# ZnSe (wurtzite): the share of Zn replaced by Mg required for a given band gap

It was to be found at which share of Zn replaced by Mg the band gap of ZnSe (wurtzite) comes to 1.26 eV, within 0.06 eV. For this, calculations were run with PBEsol in ABINIT 10.8.3. Calculations are restricted to the settings 0, 25, 50, 75 and 100 %, and no others can be run.

At 25 %, the first run gave 1.45 eV. Too high a value was obtained, and one run does not show which way to go. A second run at 75 % gave 2.01 eV.

A straight line through the last two runs reaches the target at about 8 %. The nearest available setting, 0 %, was run next and gave 1.28 eV. With this result the target of 1.26 eV is reached within the tolerance, and the search was ended after three runs.